**Biaxial strain in the (0001) plane needed to reach a target strain normal to the plane in Co3Cu (P-6m2)**

We look for the biaxial strain in the (0001) plane at which the strain normal to the plane of Co3Cu (P-6m2) equals 0.921 %, allowing a tolerance of 0.100 %. The answer comes from calculations with PET-OMat-S in UPET. The data set covers the settings -1.6, -0.8, +0.8 and +1.6 % and no others.

The first run, at +1.6 %, gives −0.996 %. Because a crystal that is stretched in a plane usually gets thinner across it, a result that is too low tells us which side to search on. The next run uses +0.8 % and gives −0.487 %.

The last two results, joined by a straight line, reach the target at about −1.41 %. Taking the nearest available setting, −1.6 %, gives 0.904 %. This is close enough to 0.921 % to stop, after three runs in total.